Among 14 crystals that contain tantalum, the search looks for one whose maximum zone-centre phonon frequency without LO shift comes to 186 cm⁻¹, give or take 20 cm⁻¹, calculating candidates one by one with revPBE in SIESTA. Previous calculations supply the starting point here, namely the mean nearest-neighbour distance of each candidate:

| candidate | mean nearest-neighbour distance (Å) |
|---|---|
| TaNbN2 (Imm2) | 2.2326 |
| TaNbP2 (Imm2) | 2.5452 |
| TaGaC2 (P6_3mc) | 2.0402 |
| KLiTa2O6 (R3) | 2.0285 |
| TaGe (zinc blende) | 2.5476 |
| TaC (rock salt) | 2.2453 |
| TiTaC2 (P4/mmm) | 2.2111 |
| TaZn2 (cubic Laves) | 2.6735 |
| Ta2WN3 (P-62m) | 2.0746 |
| TaCrC2 (P4/mmm) | 2.1786 |
| TiTaRu2 (Heusler) | 2.7246 |
| Ta2Nb (CdI2 type) | 2.9871 |
| TaNb (CsCl type) | 2.8842 |
| Ta2NbC3 (P-6) | 2.1729 |

Earlier results for crystals that contain tantalum offer a useful guide: among them, a larger mean nearest-neighbour distance mostly goes with a lower maximum zone-centre phonon frequency without LO shift. That pattern shapes the choice of which candidate to try.

1. First in line is TaGe, with a calculated maximum zone-centre phonon frequency without LO shift of 241 cm⁻¹.
2. That is too high, so the next candidate should have a larger mean nearest-neighbour distance: TaZn2, with 2.6735 Å. It gives 350 cm⁻¹.
3. Against expectation, TaZn2 takes the value away from the target. The mean nearest-neighbour distance alone cannot decide the matter, and the search goes on. Since the value is above the target, the search moves to a crystal with a larger mean nearest-neighbour distance, namely TaNb (2.8842 Å), which gives 188 cm⁻¹.

That is within the tolerance, so this crystal is the one the search was looking for, found after three runs.